The pressure at which ZrMo2 (cubic Laves) has a lattice parameter a of 7.450 Å (tolerance 0.005 Å) is determined from a series of LDA calculations with VASP 6.6.1. Calculations are available only at 0, 2.5, 5 and 10 GPa.

Starting at 2.5 GPa, the value obtained is 7.462 Å. The result is too high. The next setting, 5 GPa, was taken on the side indicated by the fact that pressure usually shortens the lattice parameters. It gave 7.435 Å. No available setting reaches 7.450 Å within the tolerance. The two results that enclose it come from the neighbouring settings 2.5 GPa and 5 GPa. 2.5 GPa is the closer one, with 7.462 Å. Linear interpolation places the target at about 3.6 GPa.